The question for this part of the work was at what biaxial strain in the (0001) plane the band gap of GaBP2 (P3m1) comes to 0.430 eV, within 0.020 eV. We answered it with PBE+D3(BJ) calculations in GPAW with local orbitals. Before these calculations, the crystal structures had been relaxed with PBEsol. Our runs are restricted to -1.6, -0.8, 0, +0.8 and +1.6 %, which means any answer must come from among these points.

The search opened with a run at -0.8 %, which gave 0.322 eV. That was lower than wanted, but one run could not show which way to go, so we probed at 0 % as well and found 0.420 eV. That is close enough to the target of 0.430 eV, and no further runs were needed.